The task is to find the strain along [111] under uniaxial stress at which AlB3N4 (P-43m) has a density of 3.31 g/cm³, within 0.01 g/cm³, using GFN1-xTB calculations in tblite. The search is confined to 0, +1.5, +3 and +4.5 %, as these are the only settings at which runs can be made.

The search opens at +3 %, with a result of 3.25 g/cm³. The result so far is too low, and physics points the way: stretching a crystal usually lowers its density. Moving accordingly to 0 % gives 3.31 g/cm³. This lands close enough to the target of 3.31 g/cm³, and the search stops there.